Using VASP with PBEsol, we calculate the mean nearest-neighbour distance of 9 crystals that contain chromium one at a time until one comes within 0.030 Å of 2.475 Å.

Each candidate's mean atomic mass is known in advance, as the following table shows.

```
candidate  structure  mean atomic mass (u)
CrTlTe2       P4/mmm                   128
BaCr3O4         Cmmm                    45
TiCrAlC        P-6m2                    35
VCr        CsCl type                    51
MnCrC2          Amm2                    33
CrSO6           P4mm                    23
CrInFeCu        P4mm                    72
La2CrFeO6        R-3                    48
CrMoC2         P-3m1                    43
```

Looking at earlier results for crystals that contain chromium, a higher mean atomic mass usually comes with a larger mean nearest-neighbour distance. The search makes use of this.

We begin with CrSO6, whose mean nearest-neighbour distance comes out as 1.552 Å.

That is too low, so we turn to a crystal with a higher mean atomic mass: CrInFeCu, whose mean atomic mass is 72 u. It gives 2.558 Å.

That is too high, so we turn to a crystal with a lower mean atomic mass: La2CrFeO6, whose mean atomic mass is 48 u. It gives 2.032 Å.

The last result is too low, which points to a crystal with a higher mean atomic mass. For VCr, with 51 u, we get 2.492 Å.

This crystal fits the target of 2.475 Å, which ends the search.